### Matching a wanted effective hole mass among crystals of space group Pm

The goal is a crystal with an effective hole mass of 0.58 mₑ, within 0.08 mₑ, from a pool of 11 crystals of space group Pm. Calculations with PBE, run in VASP, check the candidates one by one.

The following table lists the band gap of the candidates, known from earlier calculations.

```json
[
  {"candidate": "MgZn6CdO8", "band gap (eV)": 0.691},
  {"candidate": "Y3AlGa3InN8", "band gap (eV)": 1.052},
  {"candidate": "CrInH2O4", "band gap (eV)": 1.373},
  {"candidate": "LiAgCO3", "band gap (eV)": 1.539},
  {"candidate": "YScAl4N6", "band gap (eV)": 1.457},
  {"candidate": "Zn4Te2SeS", "band gap (eV)": 0.365},
  {"candidate": "Ga3AlAs4", "band gap (eV)": 0.445},
  {"candidate": "Mg3Zn5Te8", "band gap (eV)": 1.423},
  {"candidate": "SiGeSn2O8", "band gap (eV)": 1.184},
  {"candidate": "ZrSi4Sn3S2O14", "band gap (eV)": 1.145},
  {"candidate": "Sb4Te4SeS", "band gap (eV)": 0.301}
]
```

Among crystals of space group Pm, a larger band gap has mostly gone with a larger effective hole mass in earlier results, and the search uses this to pick candidates.

For Zn4Te2SeS, the first candidate, the result is 0.18 mₑ. Since the result is too low, the search turns to MgZn6CdO8, whose band gap is larger at 0.691 eV. Its result is 0.55 mₑ. That matches the target of 0.58 mₑ within the tolerance, so the search ends with this crystal.